### Selection of a crystal with a target formation energy from crystals that contain silicon

Calculations with SevenNet-0 in SevenNet are used to identify which of 12 crystals that contain silicon has a formation energy of -0.703 eV/atom, within 0.100 eV/atom. The candidates are treated one at a time.

The table below gives, for each candidate, the mean nearest-neighbour distance from earlier calculations.

| candidate | mean nearest-neighbour distance (Å) |
|---|---|
| Pt4Si3Ge (Pm) | 2.430 |
| YInSi2O7 (C2) | 1.747 |
| ZrSi3O8 (Immm) | 1.823 |
| Y2HfSiO7 (Cm) | 1.866 |
| MgCd3SiSnO8 (R3m) | 1.940 |
| Pt4Si3Ge (Pmc2_1) | 2.426 |
| TiSiO4 (P4_122) | 1.689 |
| Mo2Si3Ge (Amm2) | 2.611 |
| Si3Ge (P2_1/m) | 2.385 |
| Y2Si2O7 (P2_1/c) | 1.757 |
| SiSn3O8 (Pmmm) | 1.967 |
| In2SiGeO7 (Pm) | 1.773 |

For crystals that contain silicon, earlier results indicate that the formation energy is mostly higher where the mean nearest-neighbour distance is larger. The choice of the next candidate follows this. Starting with Y2Si2O7, the calculation gives a formation energy of -3.264 eV/atom. Since the value is too low, a candidate with a larger mean nearest-neighbour distance follows, namely Pt4Si3Ge (Pmc2_1) with 2.426 Å. The calculation gives -0.634 eV/atom. The search is complete, since this crystal meets the target, -0.703 eV/atom.